The task: find, among 14 crystals that contain selenium, a crystal whose density is 4.2 g/cm³, within 0.2 g/cm³. Each candidate gets its own SevenNet-0 calculation in SevenNet.

We already know the mean atomic mass of every candidate, as the table shows.

| candidate | structure | mean atomic mass (u) |
|---|---|---|
| Ca4SbAsSe | P3m1 | 62.3 |
| ScAlGaInSe6 | Cm | 73.0 |
| GeSnTeSe | Cm | 99.5 |
| MgPb4Te2Se3 | Cm | 134.5 |
| MgAg2GeSe2S2 | Fmm2 | 66.8 |
| CsGaSe3 | P2_1/c | 87.9 |
| Hf4Se3S5 | Cm | 92.6 |
| CdPbSe2 | R3m | 119.4 |
| Zr2SeN | R-3m | 68.9 |
| MgSe | zinc blende | 51.6 |
| KNbSe3 | R3m | 73.8 |
| Zn2TeSe | P3m1 | 84.3 |
| AgTe2Se | I4/mmm | 110.5 |
| SrBi2Se6 | P-31m | 108.8 |

Earlier results on crystals that contain selenium point to a trend: where the mean atomic mass is higher, the density is mostly higher. This trend guides the choice. The first candidate is MgPb4Te2Se3. It gives 7.3 g/cm³. Since the value lies above the target, we move to a lower mean atomic mass and take KNbSe3, at 73.8 u. It yields 4.3 g/cm³. With this crystal the search is complete after two runs, since it is the one we are looking for.